At which biaxial strain in the (001) plane would the density of ZrTi2VC4 (C2/m) come to 5.87 g/cm³, within 0.01 g/cm³? This was determined by PET-MAD-S 1.6 calculations in UPET. Calculations could be carried out only at -3.6, -2.4, -1.2 and 0 %.

At 0 %, the first run gave 5.57 g/cm³. Because stretching a crystal usually lowers its density, a result that was too low indicated which side to search next. The workflow ran -2.4 % and obtained 5.77 g/cm³. A linear estimate from the last two runs put the target at about -3.6 %, so the next run was made at the nearest available setting, -3.6 %. It gave 5.87 g/cm³. The result lay close enough to the target of 5.87 g/cm³, so the search stopped here.